# Search among crystals that contain molybdenum for a given density of states near the Fermi level

Among 13 crystals that contain molybdenum, one with a density of states near the Fermi level of 0.211 states/eV per atom, within 0.010 states/eV per atom, was sought by calculating candidates in sequence with FLEUR MaX-R8.1 and revPBE. The structures used here had previously been relaxed with r2SCAN.

The search draws on the known mean atomic mass of each candidate, given in this table.

\begin{tabular}{lr}
\hline
candidate & mean atomic mass (u) \\
\hline
TaNbWMoN4 (Pmm2) & 76.2 \\
Nb3Mo4 (C2/m) & 94.6 \\
Ru9Mo (P-6m2) & 100.6 \\
HfVMo2N4 (Pmm2) & 59.7 \\
TaWMo2P4 (Pmm2) & 85.1 \\
TiNb2MoN4 (P3m1) & 48.2 \\
MoB (Cmcm) & 53.4 \\
HfTiMo2N4 (Pmm2) & 59.3 \\
Ta3Mo4 (C2/m) & 132.4 \\
MoB2 (P6\_3/mmc) & 39.2 \\
GaMo3 (Pm-3n) & 89.4 \\
ZrHfMo2N4 (Pmm2) & 64.7 \\
Hf2WMoN4 (C2/m) & 86.6 \\
\hline
\end{tabular}

Earlier results show a tendency among crystals that contain molybdenum: a higher mean atomic mass mostly goes with a higher density of states near the Fermi level. This served as a guide for the choice.

A first calculation for TaNbWMoN4 gave 0.400 states/eV per atom.

This is too high, so I turned to a crystal with a lower mean atomic mass: TiNb2MoN4, whose mean atomic mass is 48.2 u. It gave 0.396 states/eV per atom.

With the result too high, a lower mean atomic mass was called for, and MoB2 (39.2 u) came next, giving 0.207 states/eV per atom.

That places the crystal within the tolerance, and the search among the candidates ended there.